The aim is to find, among 14 crystals of space group P2/m, a crystal whose formation energy is -1.8974 eV/atom, to within 0.0700 eV/atom. Candidates are calculated one after the other using PBEsol in Quantum ESPRESSO 7.5.

The mean atomic mass of each candidate is already known and listed below.

| candidate | mean atomic mass (u) |
|---|---|
| CoNiSe4 | 72.25 |
| La4H2N3F | 61.87 |
| MnFeCo2 | 57.16 |
| SiGeSn2O8 | 38.84 |
| Y2AlInN4 | 46.96 |
| Ta2W2CN | 125.93 |
| Al2CuRh | 55.10 |
| YScGaInN4 | 46.80 |
| TiMo5 | 87.94 |
| ScInCu2O4 | 43.86 |
| Cu7AgO4 | 51.39 |
| ZrTi2NbN4 | 41.99 |
| YSc4InN6 | 38.97 |
| Al2NiCu | 44.05 |

In earlier results for crystals of space group P2/m, the ones with a higher mean atomic mass mostly had a higher formation energy as well. This serves as a guide for the search.

The search starts with ScInCu2O4, which gives -1.7808 eV/atom. Too high. Moving to a lower mean atomic mass, the next choice is YSc4InN6 (38.97 u), which yields -1.6535 eV/atom. With YSc4InN6, the result went the wrong way. The mean atomic mass alone does not decide the outcome, and the search carries on. To bring the value down, a crystal with a lower mean atomic mass is needed. SiGeSn2O8, with a mean atomic mass of 38.84 u, gives -1.9234 eV/atom. The result falls within the tolerance, so this crystal is the answer and no more candidates need checking.